### Effect of biaxial strain in its plane on the film height of ZnPbTe2 (single layer)

At which biaxial strain in its plane does the film height of ZnPbTe2 (single layer) reach 5.24 Å, within 0.01 Å? Calculations with AM05 in SIESTA 5.4.2 answer this question. Only the following settings are available for the runs: -0.5, 0, +0.5 and +1 %.

At 0 %, the first run gives 5.22 Å. Since the value is too low and the direction is not yet known, a second run follows at +0.5 %, giving 5.19 Å. From a linear estimate through the last two runs, the target lies at about -0.33 %. The closest setting, -0.5 %, gives 5.25 Å. Since the result falls within the tolerance of the target, the search ends.